# Matching a prescribed band gap within a set of crystals that contain sulfur

Aim: a crystal among 9 crystals that contain sulfur with a band gap of 1.2 eV, within 0.1 eV. Method: B3PW91 in VASP, one candidate at a time.

The table below lists the volume per atom of each candidate, taken from earlier calculations.

| candidate | volume per atom (Å³) |
|---|---|
| ZnAg2SnS4 (I-42m) | 23.3 |
| ZnCd3Te3S (Amm2) | 31.3 |
| Mg2PbS3 (P-3m1) | 20.6 |
| Cd2PbS3 (P-3m1) | 22.4 |
| ZnCuAgSnS4 (I-4) | 21.7 |
| LaSO (Cmce) | 19.5 |
| ScCdSbS (R3m) | 30.6 |
| Cu2ZnSnS4 (I-42m) | 20.3 |
| ZnCd3Se3S (Amm2) | 26.7 |

I guide the choice by a trend seen in earlier results for crystals that contain sulfur: those with a larger volume per atom mostly have a smaller band gap. I start with LaSO. Its band gap comes out as 3.0 eV. Since the result exceeds the target, I choose ZnCd3Te3S, with a larger volume per atom of 31.3 Å³. It yields 1.2 eV. This is the crystal sought. The search is complete.